Search over the biaxial strain in the (001) plane for a desired mean nearest-neighbour distance of Si3GeO8 (C2/m)

This search looks for the biaxial strain in the (001) plane that brings the mean nearest-neighbour distance of Si3GeO8 (C2/m) to 1.8336 Å, with a tolerance of 0.0005 Å, using rigid-ion Morse calculations run in LAMMPS 22 Jul 2025. We were able to run the calculations at -0.5, 0, +0.5 and +1 %, and at no other settings.

The first run, at 0 %, gives 1.8270 Å. With the value too low, the choice of the next setting follows from the fact that stretching a crystal usually moves its atoms apart. Accordingly, +0.5 % is tried next, and it yields 1.8321 Å. The last step went the right way but not far enough, so the next run is at +1 %, further on. It gives 1.8333 Å. This is within the tolerance of the target, so the search ends here.

All runs discussed so far are summarized in the following table, listed in the sequence in which they were carried out.

| strain (%) | mean nearest-neighbour distance (Å) |
|---|---|
| 0 | 1.8270 |
| 0.5 | 1.8321 |
| 1 | 1.8333 |